Setting the band gap of AgC2N3 (Cmcm) by varying the strain along [001] under uniaxial stress

We seek the strain along [001] under uniaxial stress at which AgC2N3 (Cmcm) has a band gap of 4.03 eV. A deviation of 0.01 eV is accepted. The band gap is calculated with TASK, using VASP. The geometries were not relaxed with the same method. They had been relaxed with r2SCAN in advance. Only the settings -1, 0, +1 and +2 % can be computed. Values between them are not available.

At 0 %, the starting point, the value is 4.12 eV. This is too high. One run does not show which way to go. A second run is therefore made at −1 %. It gives 4.17 eV. A linear estimate from the last two results points to about +1.8 %. We take the closest setting, +2 %, and obtain 4.03 eV. This lies within the tolerance of the target, so the search ends.